Here the target is an electron affinity of 4.9 eV, within 0.1 eV. There are 14 films that contain oxygen to choose from. We work through them one at a time with PBEsol in VASP.

Below is the band gap for each candidate. These values come from earlier calculations.

<table>
<tr><th>candidate</th><th>crystal structure</th><th>film</th><th>band gap (eV)</th></tr>
<tr><td>La3YO6(010)</td><td>Cm</td><td>7.7 Å</td><td>2.9</td></tr>
<tr><td>Zr2Hf3O10(100)</td><td>–</td><td>9 Å, Zr at the surface</td><td>3.0</td></tr>
<tr><td>Zn2SeO(110)</td><td>–</td><td>8 Å, O at the surface</td><td>0.5</td></tr>
<tr><td>Na2SO4(010)</td><td>Fddd</td><td>7.3 Å</td><td>4.3</td></tr>
<tr><td>MgO(11-20)</td><td>wurtzite</td><td>6.6 Å</td><td>3.1</td></tr>
<tr><td>ZnBe3O4(110)</td><td>Amm2</td><td>5.1 Å</td><td>3.0</td></tr>
<tr><td>CoAs2O6(10-11)</td><td>P-31m</td><td>12.1 Å</td><td>0.3</td></tr>
<tr><td>Mg3ZnO4(11-20)</td><td>R-3m</td><td>7.5 Å</td><td>1.3</td></tr>
<tr><td>LiLa2TaO6(010)</td><td>P2_1/c</td><td>5.8 Å</td><td>3.4</td></tr>
<tr><td>LiGaO2(11-20)</td><td>R-3m</td><td>7.3 Å</td><td>2.5</td></tr>
<tr><td>NbAlO4(010)</td><td>Pnc2</td><td>11.5 Å</td><td>3.0</td></tr>
<tr><td>ZrTiO4(001)</td><td>C2/m</td><td>14.5 Å</td><td>2.9</td></tr>
<tr><td>GaCuO2(100)</td><td>Pna2_1</td><td>8.0 Å</td><td>0.4</td></tr>
<tr><td>Mg4ZnO5(110)</td><td>I4/mmm</td><td>8.5 Å</td><td>2.6</td></tr>
</table>

Earlier results for films that contain oxygen show a pattern. Those with a larger band gap mostly have a smaller electron affinity. This guides our choice.

LiGaO2(11-20) comes first. Its electron affinity is 3.4 eV.

That is too low. So we pick a crystal with a smaller band gap: Mg3ZnO4(11-20), whose band gap is 1.3 eV. It gives 3.3 eV.

Mg3ZnO4(11-20) does not follow the rule of thumb. Its result is further from the target. Other things besides the band gap matter, so we press on. A smaller band gap should bring the value up. So we try CoAs2O6(10-11), at 0.3 eV. The result is 5.8 eV.

A straight line through the last two results puts the target at a band gap of about 0.7 eV. Of the candidates left, Zn2SeO(110) comes nearest, at 0.5 eV, and it gave 5.0 eV.

This crystal meets the target of 4.9 eV. The search is complete.